For CsCaH3 (cubic perovskite), the question is which biaxial strain in the (111) plane gives an electronic permittivity of 3.810, with a tolerance of 0.005. The runs use LDA in VASP 6.6.1. Calculations are available only at -1, 0, +1 and +2 %.

The first run, at 0 %, gives 3.845. The value is too high, and a single run does not tell which direction to take, so a second run follows at -1 %, giving 3.882. Drawing a straight line through the last two results puts the target near +0.9 %. The run is made at +1 %, the nearest available setting, and gives 3.810. Since the value is now within the tolerance, no further runs are needed. The search took three runs in all.